Calculations with PBEsol in the unnamed code were made, one candidate at a time, to find which of 12 chlorine vacancies in crystals that contain chlorine reached a defect formation energy of 2.1 eV, within 0.1 eV.

The table below lists the maximum shift of a host atom of the candidates, as obtained in earlier calculations.

\begin{tabular}{lrrr}
\hline
candidate & crystal structure & defect & max. shift of a host atom (Å) \\
\hline
Li2BrCl & P3m1 & Cl vacancy, cell of 35 atoms & 0.14 \\
ThCl4 & I4\_1/amd & Cl vacancy, cell of 29 atoms & 1.54 \\
K2BrCl & P4/mmm & Cl vacancy, cell of 31 atoms & 0.08 \\
KClO3 & R3m & Cl vacancy, cell of 44 atoms & 1.22 \\
Rb2WCl6 & Fm-3m & Cl vacancy, cell of 35 atoms & 0.34 \\
Na6BrCl5 & C2/m & Cl vacancy (site 1 of 3), cell of 35 atoms & 0.03 \\
Na6MnCl8 & Fm-3m & Cl vacancy (5-fold site), cell of 29 atoms & 0.13 \\
InCl & Cmcm & Cl vacancy, cell of 23 atoms & 0.50 \\
LaCl3 & P6\_3/m & Cl vacancy, cell of 23 atoms & 0.15 \\
PbCl2 & Pnma & Cl vacancy (3-fold site), cell of 23 atoms & 0.71 \\
Cs2HgGeCl6 & Amm2 & Cl vacancy (next to 1 Ge and 1 Hg), cell of 29 atoms & 0.31 \\
Cs3Rb3IBr2Cl3 & Cmm2 & Cl vacancy (next to 2 Br, 4 Cl, 4 Cs and 4 Rb), cell of 35 atoms & 0.08 \\
\hline
\end{tabular}

Among chlorine vacancies in crystals that contain chlorine, earlier results had shown that a larger maximum shift of a host atom was mostly accompanied by a lower defect formation energy. I used this to choose the next candidate.

The first candidate was the Cl vacancy in Li2BrCl, whose defect formation energy came out as 4.7 eV.

The value exceeded the target, and the Cl vacancy in PbCl2, whose maximum shift of a host atom of 0.71 Å was larger, was calculated next. It gave 3.2 eV.

A linear estimate from the last two results put the target near a maximum shift of a host atom of 1.13 Å. The closest remaining candidate was the Cl vacancy in KClO3 (1.22 Å), which gave 1.6 eV.

No candidate was found to meet the requirement. From the computed values and the search rule, the maximum shift of a host atom of the wanted crystal was expected to lie between 0.71 Å and 1.22 Å. None of the candidates not yet calculated fell there. The best result remained 1.6 eV, obtained for the Cl vacancy in KClO3, after three runs in total.